For WPb3O6 (Fm-3m), the question is which pressure gives a density of 9.903 g/cm³, within 0.020 g/cm³. Calculations with LDA, run in VASP, are used to answer it. For this question, results exist at 0, 1.5, 3 and 6 GPa only.

Run one is made at 0 GPa. It gives 9.791 g/cm³.

Because pressure raises the density, a result that is too low tells us which side to search on. The next run uses 3 GPa and gives 10.014 g/cm³.

Drawing a straight line through the last two points gives about 1.5 GPa for the target. The nearest setting we can use is 1.5 GPa. It gives 9.903 g/cm³.

With 9.903 g/cm³ at 1.5 GPa, the target is met, and we stop after three runs.